## Search among films that contain zinc for a target ionisation energy

This section looks for an ionisation energy of 6.956 eV among 14 films that contain zinc, with a tolerance of 0.090 eV. Calculations use HSE06@PBE in GPAW and are done one by one. The crystal structures were relaxed beforehand with PBE. Earlier calculations provide the band gap for all candidates. They are listed here.

| candidate | crystal structure | film | band gap (eV) |
|---|---|---|---|
| MgZn2SeS2(11-20) | P3m1 | 5.9 Å | 3.490 |
| Zn3HgS4(010) | Cm | 3.9 Å | 3.553 |
| Na2ZnGeO4(010) | C2/m | 6.1 Å | 4.091 |
| ZnTe(110) | zinc blende | 17.5 Å | 2.198 |
| ZnSiP2(110) | I-42d | 13.4 Å | 1.574 |
| ZnSe(10-10) | wurtzite | 10.5 Å | 2.575 |
| ZnCdHgS3(010) | Cm | 8.1 Å | 2.349 |
| MgZn3O4(010) | Amm2 | 11.9 Å | 0.203 |
| ZnS(110) | zinc blende | 3.9 Å | 3.942 |
| ZnCdTe2(11-20) | R3m | 9.0 Å | 2.202 |
| MgZnSeS(11-20) | P3m1 | 16.1 Å | 3.126 |
| ZnWO4(001) | P2/c | 5.0 Å | 5.736 |
| ZnSiN2(11-20) | P3m1 | 4.6 Å | 2.491 |
| ZnSn2O5(001) | Cmcm | 15.6 Å | 2.212 |

In earlier results for films that contain zinc, band gap and ionisation energy mostly rise together. We pick candidates with this in mind.

MgZn3O4(010) is calculated first. The ionisation energy is 6.312 eV. The result falls short of the target. We move to ZnSiP2(110), with a larger band gap of 1.574 eV, and get 6.030 eV. ZnSiP2(110) did not follow the expected trend. Its result moved away from the target, so the band gap does not explain everything. The search continues. To bring the value up, a crystal with a larger band gap is chosen. This is MgZnSeS(11-20) (3.126 eV), which gives 6.661 eV. Linear estimate: a band gap of about 3.852 eV. Nearest candidate left: ZnS(110), with 3.942 eV. Result: 6.998 eV. This is the crystal sought. The search ends after four runs.